**A search through crystals of space group Imm2 that contain rhodium for a given volume per atom**

There are 8 crystals of space group Imm2 that contain rhodium to choose from. We look for one with a volume per atom of 13.74 Å³, within 0.20 Å³. The volume per atom is calculated with PBEsol in the unnamed plane-wave code, one candidate at a time.

Each candidate comes with a known mean atomic mass. Here are the values.

| candidate | mean atomic mass (u) |
|---|---|
| PdRh7Mo | 102.53 |
| NaLi2Lu3Rh3Sb3 | 102.98 |
| TaPd3Rh5 | 112.75 |
| CrPd3Rh5 | 98.42 |
| Pd3Rh5Mo | 103.31 |
| Pd3Rh5W | 113.07 |
| V2CrRh5 | 83.55 |
| Na2LiLu3Rh3Sb3 | 104.32 |

Among crystals of space group Imm2 that contain rhodium, a higher mean atomic mass mostly goes with a larger volume per atom. This is known from earlier results. It guides the choice of candidates.

1. First comes Pd3Rh5W. The calculated volume per atom is 13.99 Å³.
2. Too high. We move to a lower mean atomic mass and choose TaPd3Rh5 (112.75 u). The result is 14.17 Å³.
3. The value for TaPd3Rh5 is further from the target than before. The mean atomic mass alone does not decide the outcome. We keep searching. We are above the target. Next is Na2LiLu3Rh3Sb3, with a lower mean atomic mass of 104.32 u. Its result is 18.05 Å³.
4. Here the rule of thumb does not hold. The result for Na2LiLu3Rh3Sb3 went the wrong way. The mean atomic mass is not the only thing that counts. We try further candidates. We are above the target. Next is CrPd3Rh5, with a lower mean atomic mass of 98.42 u. Its result is 13.60 Å³.

This is the crystal we were looking for. The search stops here.